At what biaxial strain in the (0001) plane does NaLi5P2 (P3m1) reach a band gap of 0.74 eV, to within 0.01 eV? I run PBEsol calculations in VASP to answer that. I can run the calculations at -2, -1, 0, +1 and +2 % and at no other settings.

The first result, at 0 %, is 0.83 eV. The value lies above the target. To find the direction, I add a run at −1 %, which gives 0.79 eV. Drawing a straight line through the last two results, I expect the target near −2.3 %. I run the nearest available setting, −2 %, and get 0.74 eV. This meets the target 0.74 eV within the tolerance, so no further runs are needed.